**Biaxial strain in the (0001) plane as a control on the electron mean free path at 300 K of CuPt (R-3m)**

Using PBEsol in the unnamed code, the biaxial strain in the (0001) plane is varied until the electron mean free path at 300 K of CuPt (R-3m) lies within 0.20 nm of 24.62 nm. The available settings were limited to 0, +1, +2 and +3 %.

The search begins at 0 %, with a result of 28.50 nm. A value above the target came from the very first run, which used an extreme setting. Only the settings on the opposite side are left, and +1 % is tried next, giving 27.64 nm. The last step went the right way but not far enough, so the next run is at +2 %, further on. It gives 26.36 nm. A straight line through the last two runs reaches the target at about +3.4 %. The nearest available setting is +3 %, which gives 24.57 nm. With this value inside the tolerance, the search stops after four runs.